# Reaching a set density in ScTaO4 (Cmmm) by changing the strain along [010] under uniaxial stress

For ScTaO4 (Cmmm), which strain along [010] under uniaxial stress brings the density to 6.64 g/cm³, within 0.01 g/cm³? We calculate it with rSCAN, using VASP. Only -2, -1, 0, +1 and +2 % are possible settings for a run here.

The first calculation is at 0 %, and it gives 6.75 g/cm³. So far the result is too high. The physics helps here: stretching a crystal usually lowers its density. Following that, we run +1 % and obtain 6.70 g/cm³. Drawing a line through the last two points puts the target near +2.2 %. We take +2 %, the closest option, and get 6.64 g/cm³. The result matches 6.64 g/cm³ within the tolerance, which ends the search after three runs.